At what share of P replaced by Sb does the longitudinal speed of sound of LaP (rock salt) reach 4.0 km/s within 0.1 km/s? Runs with PBEsol in VASP settle this. Calculations are available only at 0, 25, 50, 75 and 100 %, so the answer must be chosen from these settings.

A first calculation at 50 % yields 4.4 km/s. The value is above the target. As a single point gives no direction, the next run is at 75 %, which yields 4.2 km/s. A linear estimate places the target at about 100 %. At 100 %, the nearest available setting, the result is 3.9 km/s. The result is within the tolerance, which ends the search after three runs.